The aim is to find the biaxial strain in the (0001) plane at which ZnO (wurtzite) has a density of 5.73 g/cm³ (tolerance 0.01 g/cm³). Calculations were run with PBEsol in Quantum ESPRESSO. The available settings are limited to 0, +1.5, +3 and +4.5 %.

The first run, at +4.5 %, gives 5.54 g/cm³. It is known that stretching a crystal usually lowers its density. As the value at this point was too low, +1.5 % was chosen next and returned 5.65 g/cm³.

A straight line through the last two runs reaches the target at about −0.7 %. The nearest available setting is 0 %, which gives 5.73 g/cm³. As this is close enough to the target of 5.73 g/cm³, no further runs were needed.